The task: find, among 10 crystals of three elements, a crystal whose Debye temperature comes within 20.00 K of 585.25 K. The unnamed code computes one candidate after the other with LDA. The search can draw on the mean atomic mass, known for all candidates and listed below.

| candidate | mean atomic mass (u) |
|---|---|
| Hg3TeS2 (I4/mmm) | 132.2 |
| Ba4Se3S5 (P1) | 78.9 |
| CaMoO4 (I4_1/a) | 33.3 |
| NiRuSi2 (P2_1) | 54.0 |
| In4SbP3 (P-43m) | 84.2 |
| NaSbO3 (cubic perovskite) | 38.5 |
| NaCrO2 (C2/m) | 26.7 |
| In4Bi3Sb (P-43m) | 151.0 |
| InMo3S3 (P6_3/m) | 71.3 |
| V4N3O (Pm-3m) | 32.7 |

Earlier results for crystals of three elements show that those with a higher mean atomic mass mostly have a lower Debye temperature. This trend guides the choice of candidates.

The first candidate is NaCrO2, and its Debye temperature comes out at 678.00 K.

Since the value lies above the target, we choose NaSbO3 for its higher mean atomic mass, 38.5 u. Its result is 663.79 K.

That is too high, so we pick a crystal with a higher mean atomic mass: NiRuSi2, with 54.0 u. It gives 548.23 K.

The search rule and the data collected over three runs agree on where to look: a mean atomic mass between 38.5 u and 54.0 u. The list of untried candidates, however, holds nothing in that interval, and the search ends there. Of all the crystals tested, NiRuSi2 comes closest, with 548.23 K.